Finding the pressure that gives LiInO2 (I4_1/amd) a chosen density

The target is a density of 5.931 g/cm³ for LiInO2 (I4_1/amd), with a tolerance of 0.040 g/cm³. Runs with PBEsol+D3(BJ) in SIESTA are made at different values of the pressure until it is met. Calculations are available only at 0, 5, 10 and 20 GPa.

Starting at 20 GPa, the calculation returns 6.793 g/cm³.

The value so far is too high. It is known that pressure raises the density. The next run therefore uses 10 GPa, which gives 6.405 g/cm³.

A linear estimate from the last two results points to about -2.2 GPa. The closest setting that can be used is 0 GPa. It yields 5.920 g/cm³.

This meets the target of 5.931 g/cm³ within the tolerance. Three runs were needed in total.